Share of V replaced by Hf and the maximum zone-centre vibration frequency of VCo (CsCl type)

Calculations with PBEsol in the unnamed code were used to find at which share of V replaced by Hf the maximum zone-centre vibration frequency of VCo (CsCl type) came to 299.63 cm⁻¹, within 6.00 cm⁻¹. No runs were possible at settings other than 0, 25, 50, 75 and 100 %.

The first run, at 75 %, gave 205.23 cm⁻¹. The value was below the target. With only one run the direction was unknown, so a second run followed at 50 %, giving 238.24 cm⁻¹. A straight line through the last two runs reached the target at about 4 %. The nearest available setting was 0 %, which gave 299.78 cm⁻¹. The result matched the target of 299.63 cm⁻¹ within the tolerance, and no further runs were made.